For Hf4CN3 (C2/m), the goal is a lattice parameter c of 5.589 Å, with a tolerance of 0.001 Å. The setting to vary is the share of Hf replaced by Zr, and each run is an r2SCAN calculation in VASP. The available runs cover 0, 6.25, 12.5 and 25 % and nothing in between.

At 6.25 %, the first calculation yields 5.574 Å. The result lies below the target, and one run cannot tell whether to raise or lower the setting. A second run at 0 % probes this and gives 5.566 Å. A linear estimate from the last two results points to about 18.0 %. We run the nearest available setting, 12.5 %, and get 5.576 Å. Drawing a straight line through the last two points puts the target near 28.8 %. The closest setting we can use is 25 %, and it yields 5.589 Å. This result falls inside the tolerance, and the search stops here.